Using MACE 0.3.16 with MACE-MPA-0, the density is calculated for one candidate at a time, to find which of 14 crystals that contain tantalum has a value of 15.3 g/cm³, within 0.4 g/cm³. Each candidate's mean atomic mass is known in advance and appears in the table below.

```
candidate      structure  mean atomic mass (u)
TiTaCo2           P4/mmm                    87
Ta4PtSnC4           P3m1                   109
TaSiGe              I4mm                    94
Ta3NbAs6P2            Cm                    96
Sr4Sc2TaNbO12     I4/mmm                    45
Mg2ScTaO6          Fm-3m                    37
K3Ta2NbO9         P4/mmm                    48
TaSbO5              Pmmm                    55
TaN                P-62m                    97
Hf2TaC3             C2/m                    96
TaWCN               Pmm2                    98
TiTaN2              Imm2                    64
TaW                 Cmme                   182
Ta3Ru5W2          P4/mmm                   142
```

Earlier results for crystals that contain tantalum show that those with a higher mean atomic mass mostly also have a higher density. This was used to guide the choice of candidates. Ta4PtSnC4 is calculated first, with a result of 11.5 g/cm³. The value is too low. The next choice is therefore Ta3Ru5W2, which has a higher mean atomic mass of 142 u, and its result is 15.1 g/cm³. With this value inside the tolerance, this crystal is the one that was looked for.